Task: among 9 crystals that contain hafnium, find one with an effective electron mass of 0.23 mₑ, within 0.02 mₑ. Each candidate is calculated in turn with PW91 in SIESTA 5.4.2. Before these calculations, the structures were relaxed with PBE. We already have the band gap of each candidate from earlier calculations. They are listed below.

| candidate | band gap (eV) |
|---|---|
| Ca3Zr2HfO9 (P-3m1) | 3.320 |
| HfGeO4 (P-4m2) | 0.872 |
| Y2ZrHfO7 (Imma) | 3.045 |
| Zr2HfSiO8 (Amm2) | 3.471 |
| Y4Zr3HfO14 (R-3m) | 2.942 |
| Ba3Zr2HfO9 (P-3m1) | 3.184 |
| HfSn3O8 (Pmmm) | 1.136 |
| Hf2SiGeO8 (I-4) | 4.317 |
| Sr3Zr2HfO9 (P-3m1) | 3.343 |

Earlier results for crystals that contain hafnium help here. In these, the effective electron mass is mostly larger when the band gap is larger. Y4Zr3HfO14 is calculated first. Its effective electron mass is 0.72 mₑ. Above the target. The next candidate, HfSn3O8, has a smaller band gap of 1.136 eV. It gives 0.23 mₑ. The result meets 0.23 mₑ. This is the crystal we sought, found after two runs.